I am looking for a crystal among 9 crystals of four elements whose density is 6.901 g/cm³, within 0.040 g/cm³. Each candidate is calculated in turn with r2SCAN+D3(BJ) in VASP 6.6.1. Each candidate's mean atomic mass is already available and appears in the table below.

```
candidate     structure  mean atomic mass (u)
WMoP2I2          Pmc2_1                    99
Bi6Te3Se4S2        C2/m                   134
Ta2SnSe4S2         P3m1                    96
Ti2Nb2Te3Se5         Pm                    88
TaNbW2S8           Pmm2                    75
Mo2TeSe2S        P2_1/m                    85
TiWSe3S            P3m1                    83
ReMo3Se2S6         P3m1                    69
BiSbTeSe2            Cm                   123
```

Earlier results for crystals of four elements show that those with a higher mean atomic mass mostly have a higher density. This guides the choice of the next candidate. WMoP2I2 is calculated first and gives 7.341 g/cm³. Too high, so I pick TaNbW2S8, whose mean atomic mass is lower at 75 u. Its result is 6.659 g/cm³. Since the value is too low, a higher mean atomic mass is needed. Ti2Nb2Te3Se5 has 88 u and gives 6.057 g/cm³. Ti2Nb2Te3Se5 does not follow the rule of thumb: its result moved away from the target. So mean atomic mass is not the whole story. The search goes on. Since the value is too low, a higher mean atomic mass is needed. Ta2SnSe4S2 has 96 u and gives 6.897 g/cm³. With this, the crystal that meets the target of 6.901 g/cm³ is found, and the search ends.